Adjusting pressure to reach a target change in volume per atom in HfSn3S8 (P-4m2)

This section finds the pressure at which the change in volume per atom of HfSn3S8 (P-4m2) comes to -8.7 %, within 0.3 %, using calculations with r2SCAN+D3(BJ) in the unnamed code. Calculations are available only at 1.5, 3, 4.5 and 6 GPa.

The search begins at 3 GPa, which gives -5.3 %. As the value exceeds the target and the direction is not yet known, the next run is at 1.5 GPa. It gives -3.1 %. Drawing a straight line through the last two results puts the target near 5.3 GPa. The run is made at 6 GPa, the nearest available setting, and gives -8.8 %. This meets the target of -8.7 % within the tolerance, which ends the search.